**A target maximum zone-centre phonon frequency without LO shift among crystals of three elements**

Calculations with r2SCAN in VASP 6.6.1 are run on 13 crystals of three elements in turn. The aim is a maximum zone-centre phonon frequency without LO shift of 546 cm⁻¹. The tolerance is 30 cm⁻¹. The following table lists the mean atomic mass of the candidates, which is already known.

| candidate | structure | mean atomic mass (u) |
|---|---|---|
| Al3InN4 | P3m1 | 31.47 |
| InCuO2 | R-3m | 52.59 |
| Ni2CuSn | Heusler | 74.91 |
| HfGeO4 | P-42_1m | 52.52 |
| Al3AsP2 | Imm2 | 36.30 |
| Cs2SnI6 | Fm-3m | 127.33 |
| CaZrO3 | cubic perovskite | 35.86 |
| Ba2NCl | R-3m | 81.03 |
| CoAgO2 | R-3m | 49.70 |
| MgNiO2 | R-3m | 28.75 |
| MgMn3Te4 | P-43m | 87.44 |
| ZrSiO4 | F-43m | 30.55 |
| RbNaSe | half-Heusler | 62.48 |

Among crystals of three elements, a higher mean atomic mass mostly goes with a lower maximum zone-centre phonon frequency without LO shift. The search uses this to choose the next candidate.

The search begins with CaZrO3, which gives a maximum zone-centre phonon frequency without LO shift of 611 cm⁻¹. The value is too high. CoAgO2 is calculated next, because its mean atomic mass of 49.70 u is higher. The result is 574 cm⁻¹. This crystal is the one that was looked for. The search ends here.